At which pressure does the mean nearest-neighbour distance of HgPbSeS (R3m) reach 2.6454 Å, within 0.0020 Å? Calculations with LDA in SIESTA 5.4.2 answer this. Runs are possible only at 0, 1, 2 and 3 GPa.

The first run is at 3 GPa and gives 2.6157 Å.

So far the value is too low. It is known that pressure usually brings the atoms closer together. This points to 1 GPa as the next setting. The result is 2.6450 Å. This lies within the tolerance. The search ends after two runs.